The aim is to find the biaxial strain in the (001) plane that gives TiSi (Cmmm) a Fermi velocity of 4.20 ×10⁵ m/s, within 0.01 ×10⁵ m/s. This is worked out with a series of calculations using PBEsol in FLEUR MaX-R8.1. Only 0, +0.75, +1.5 and +2.25 % are available as settings for the runs.

A first calculation at +0.75 % yields 4.29 ×10⁵ m/s.

That is too high, and a single run does not show which way to go, so the next run is at 0 %. It gives 4.36 ×10⁵ m/s.

A linear estimate from the last two runs points to about +1.71 %. The nearest setting we can use is +1.5 %, and it gives 4.20 ×10⁵ m/s.

That is close enough, and the search ends.